**Pressure as a control on the lattice parameter c of Sn (I4_1/amd)**

The task is to find the pressure at which the lattice parameter c of Sn (I4_1/amd) reaches 3.155 Å, within 0.004 Å, using LDA calculations in SIESTA 5.4.2. Only the settings 0, 1, 2 and 3 GPa were available for the runs.

A first run is made at 0 GPa and gives 3.163 Å. With the value too high, the choice of the next setting follows from the fact that pressure usually shortens the lattice parameters. It is 2 GPa, with a result of 3.126 Å.

Between 0 GPa and 2 GPa the value crosses the target. The next run, at 1 GPa, gives 3.145 Å. The search ends without a match. Settings 0 GPa and 1 GPa are neighbours and their results bracket 3.155 Å, yet both fall outside the tolerance. Of the two, 0 GPa comes closest at 3.163 Å. Linear interpolation puts the target at about 0.4 GPa.